Determination of the biaxial strain in the (001) plane required for a target maximum zone-centre phonon frequency without LO shift in BP (zinc blende)

For BP (zinc blende), the biaxial strain in the (001) plane required to bring the maximum zone-centre phonon frequency without LO shift to 780.93 cm⁻¹, within 1.00 cm⁻¹, was established by a series of PBE calculations with VASP. Runs can be performed only at the settings 0, +0.8, +1.6 and +2.4 %, and no intermediate values are accessible.

A first run at 0 % gave 799.08 cm⁻¹.

The first run sat at the edge of the available settings and exceeded the target. The search therefore moved inward to +0.8 %, where the result was 790.18 cm⁻¹.

A linear estimate from the previous two runs suggests +1.63 %. Accordingly, +1.6 % was chosen as the nearest available setting, yielding 781.27 cm⁻¹.

This meets the target: at +1.6 %, a value of 781.27 cm⁻¹ is obtained, close to 780.93 cm⁻¹, after three runs.